At what biaxial strain in the (0001) plane does the minimum direct gap of AlN (wurtzite) reach 4.069 eV, to within 0.020 eV? We answer this with calculations using PBEsol+D3(BJ) in PySCF 2.15.1. All geometries were taken from earlier relaxations with PBEsol. The settings at which a run can be made are -1, -0.5, 0, +0.5 and +1 %, and none besides.

Starting at 0 %, the result is 4.177 eV. Too high so far. To learn which way the value moves, we add a run at +0.5 %, which yields 4.071 eV. This is within the tolerance, so the search stops here.